**Screening crystals of space group I4/mmm that contain oxygen for a target effective electron mass**

Among 10 crystals of space group I4/mmm that contain oxygen, we look for an effective electron mass of 0.384 mₑ. Anything within 0.020 mₑ will do. The effective electron mass comes from PBEsol calculations in Quantum ESPRESSO, done for one candidate after another.

Each candidate's band gap is known from earlier calculations. The table lists them.

```json
[
  {"candidate": "Sr4Sb2O", "band gap (eV)": 0.896},
  {"candidate": "Mg4ZnO5", "band gap (eV)": 2.727},
  {"candidate": "Sr3Ga2O6", "band gap (eV)": 1.281},
  {"candidate": "CaZn2O3", "band gap (eV)": 1.157},
  {"candidate": "SrO2", "band gap (eV)": 2.794},
  {"candidate": "Mg3Sn2O5", "band gap (eV)": 1.008},
  {"candidate": "Li2Ta2PbO7", "band gap (eV)": 2.254},
  {"candidate": "Sc2SeO2", "band gap (eV)": 1.144},
  {"candidate": "ZrPb2O4", "band gap (eV)": 1.824},
  {"candidate": "Ba2SrCaZr4O12", "band gap (eV)": 3.222}
]
```

Among crystals of space group I4/mmm that contain oxygen, a larger band gap mostly goes with a larger effective electron mass. This guides our choice.

Our first calculation is for Li2Ta2PbO7. It gives 0.447 mₑ. Too high, so the next pick has a smaller band gap. That is ZrPb2O4, at 1.824 eV, and it comes out at 0.382 mₑ. So this is the crystal that matches the target of 0.384 mₑ. The search ends.